Among 11 films with (001) faces, I wanted to find one with an electron affinity of 3.35 eV, allowing 0.08 eV. Rather than calculating all of them, I computed the electron affinity with PBE+D3 in CP2K 2026.2 for one candidate after another. The atomic positions and cell shapes are those obtained by an earlier relaxation with PBEsol.

I begin with the band gap of the candidates, known from earlier calculations and given in the table below.

```
candidate      crystal structure    film  band gap (eV)
LiAlO2(001)             P4_12_12   7.8 Å           3.82
MgSiO3(001)                 C2/c   4.9 Å           3.32
LaGaO3(001)                 Pnma   5.5 Å           2.47
BaI2(001)                   Pnma  21.1 Å           3.52
KCl(001)               rock salt  15.6 Å           5.11
Mg5Zn2O7(001)               C2/m  13.2 Å           1.97
Na3PS4(001)                I-43m  17.3 Å           2.36
Mg2ZnO3(001)                Immm  17.9 Å           1.38
BaCl2(001)                  Pnma  18.7 Å           5.11
Hg2P3Cl(001)                C2/c   3.7 Å           1.93
Al2O3(001)                  C2/m  10.9 Å           2.70
```

My choice is guided by earlier results for films with (001) faces, in which those with a larger band gap mostly show a smaller electron affinity.

I began with MgSiO3(001), for which the electron affinity comes out as 2.49 eV. Since the value falls short of the target, the next candidate should have a smaller band gap. I chose Hg2P3Cl(001) (1.93 eV) and obtained 3.38 eV. That matches the target of 3.35 eV, and the search among the crystals is complete.